**The formation energy of crystals that contain titanium: a screening study**

The task is to find, among 11 crystals that contain titanium, one with a formation energy of -1.0387 eV/atom, within 0.0600 eV/atom. Candidates are calculated one after another with PET-OMAD-S in UPET.

The following table collects the mean nearest-neighbour distance of the candidates, as obtained in earlier calculations.

| candidate | structure | mean nearest-neighbour distance (Å) |
|---|---|---|
| ZrTi3N4 | C2/m | 2.0996 |
| HfTiC2 | P4/nmm | 2.1570 |
| HfTi2N3 | P-3m1 | 2.1416 |
| Zr2Ti2CN3 | R3m | 2.1777 |
| Ti4Al2CN | P-3m1 | 2.2617 |
| Ti2TaC2N | P-3m1 | 2.1437 |
| HfTi2SnS8 | C222 | 2.3986 |
| Hf3Ti3N8 | Imm2 | 2.0066 |
| Ti2P4S | P-6m2 | 2.3507 |
| TiNbAl4CuRu | P-4m2 | 2.6894 |
| TiPt3Si4 | Pm | 2.4558 |

For crystals that contain titanium, earlier results suggest that the formation energy is mostly higher where the mean nearest-neighbour distance is larger. We use this as a guide.

Starting with TiPt3Si4, we obtain -0.6731 eV/atom.

This is too high, so we move to a crystal with a smaller mean nearest-neighbour distance: Ti2P4S, with 2.3507 Å. It gives -0.1591 eV/atom.

With Ti2P4S, the result moved the wrong way. The rule of thumb is only a rough guide, and the mean nearest-neighbour distance is not all that matters. We carry on. Since the result is above the target, the next candidate should have a smaller mean nearest-neighbour distance. We choose ZrTi3N4 (2.0996 Å), which gives -1.9270 eV/atom.

From a straight line through the two most recent results, the target corresponds to a mean nearest-neighbour distance of about 2.2258 Å. The closest remaining crystal is Ti4Al2CN (2.2617 Å), with a result of -1.0313 eV/atom.

This matches the target of -1.0387 eV/atom within the tolerance, so this crystal is the one we were looking for, found after four runs.